This part of the data set records a search for the pressure that brings the maximum atomic spin moment of AlCoCu (Imma) to 0.91 μB, to within 0.01 μB, using calculations with PBEsol in Quantum ESPRESSO. The settings available for runs are 0, 4, 8 and 12 GPa, and each run uses exactly one of them.

The search begins at 0 GPa, where the result is 1.04 μB. The search began at one end of the settings, where the result turned out too high. Only one direction was left open after that, and the following run, at 4 GPa, gave 0.99 μB. From a straight line through the previous two points, the target should lie at about 10.4 GPa. The run at 12 GPa, the closest setting available, returns 0.91 μB. With this the search was complete, since the result is within the tolerance.